# Matching a target effective hole mass within crystals that contain selenium

Goal: among 16 crystals that contain selenium, one with an effective hole mass of 0.181 mₑ, within 0.020 mₑ. Candidates run one by one with PBEsol in CP2K 2026.2. The band gap of each candidate is known from earlier calculations.

| candidate | structure | band gap (eV) |
|---|---|---|
| Al2Ag2SeS3 | C2 | 1.499 |
| Zn2Cd2Te2SeS | Amm2 | 0.377 |
| Zn4Te2SeS | Amm2 | 0.763 |
| Zn3CdTe2SeS | Amm2 | 0.625 |
| LiAlCd2Se4 | I-42m | 1.524 |
| Ca3SeO2 | P-3m1 | 1.095 |
| Mg7ZnSe8 | Cmmm | 0.715 |
| SrMgSe2 | P4/mmm | 0.756 |
| Zn2PHSe5 | P-1 | 1.368 |
| Cd3Te2Se | Imm2 | 0.400 |
| Cd5TeSe4 | I-4m2 | 0.309 |
| MgCd3Se2S2 | P3m1 | 0.825 |
| Ba3SeO2 | P-3m1 | 1.271 |
| Al2Au2SeS3 | C2 | 1.450 |
| Sr5Se4O | I4/mmm | 1.813 |
| ScAl2GaSe6 | R3 | 0.676 |

Earlier results for crystals that contain selenium show that those with a larger band gap mostly have a larger effective hole mass. This guides the choice.

The first candidate, Al2Au2SeS3, gives 0.622 mₑ. This is too high, so a crystal with a smaller band gap is taken next: Zn3CdTe2SeS, whose band gap is 0.625 eV. It gives 0.177 mₑ. 0.177 mₑ for Zn3CdTe2SeS meets the target of 0.181 mₑ, after two runs.